Setting the density of SiGe (zinc blende) by adjusting the share of Si replaced by Ta

Here the goal is a density of 7.3 g/cm³ for SiGe (zinc blende), within 0.2 g/cm³, and the setting to vary is share of Si replaced by Ta. All runs use PET-OMat-S in UPET 0.3.1. As for the grid, it covers 0, 25, 50, 75 and 100 % and nothing in between, since no other settings could be run.

At 100 %, the first calculation comes out at 8.4 g/cm³. With the first run at the end of the range already too high, the search could only move one way. Running 75 % gave 7.3 g/cm³. That is within tolerance of the target, so the search stops here.